### Finding the strain along [001] under uniaxial stress that sets the density of NaBr (rock salt)

The target is a density of 3.384 g/cm³ for NaBr (rock salt), with a tolerance of 0.005 g/cm³. The strain along [001] under uniaxial stress is varied, and each setting is calculated with r2SCAN+D3(BJ) in GPAW. Only the values -2, -1, 0, +1 and +2 % can be sampled in the calculations.

The search begins at 0 %, which gives 3.340 g/cm³. The value is too low at this point. We moved to -2 %, since stretching a crystal usually lowers its density. The new value is 3.387 g/cm³. This is within the tolerance of the target. The search ends here.